**A search among crystals of three elements for a prescribed heat capacity at 300 K**

This search examines 10 crystals of three elements for a heat capacity at 300 K of 24.1 J/(K·mol of atoms), with a tolerance of 0.1 J/(K·mol of atoms). Each candidate is calculated individually with PET-OMAD-S, using UPET.

Values of the mean nearest-neighbour distance from earlier calculations are listed below for all candidates.

```
candidate  structure  mean nearest-neighbour distance (Å)
KNa3I4         Pm-3m                                 3.30
ZrHf2B6         R-3m                                 2.04
Zn2BeSe3       I-4m2                                 2.34
Cd2HgS3         Imm2                                 2.53
Sr4Se3S        Pm-3m                                 3.07
Sr2ZnN2       I4/mmm                                 2.10
CsYTe2          R-3m                                 3.24
CoAsS          P2_13                                 2.27
Al2NiRu      Heusler                                 2.53
AlGaRu2      Heusler                                 2.58
```

Earlier results for crystals of three elements show that those with a larger mean nearest-neighbour distance mostly have a higher heat capacity at 300 K. This guides the choice of candidates.

For CsYTe2, the first candidate, the heat capacity at 300 K comes out as 25.0 J/(K·mol of atoms). Since the result is too high, the search moves to a smaller mean nearest-neighbour distance. The candidate Sr4Se3S, whose mean nearest-neighbour distance is 3.07 Å, gives 24.7 J/(K·mol of atoms). The last two results, joined by a straight line, point to a mean nearest-neighbour distance of about 2.73 Å. Calculation for the nearest remaining candidate, AlGaRu2 with 2.58 Å, returns 23.3 J/(K·mol of atoms). The screening stops here without a result. Taken together, the computed values and the selection rule indicate a mean nearest-neighbour distance between 2.58 Å and 3.07 Å for the wanted crystal, and none of the candidates still untried lies in that range. The value closest to the target of 24.1 J/(K·mol of atoms) was 24.7 J/(K·mol of atoms), obtained for Sr4Se3S.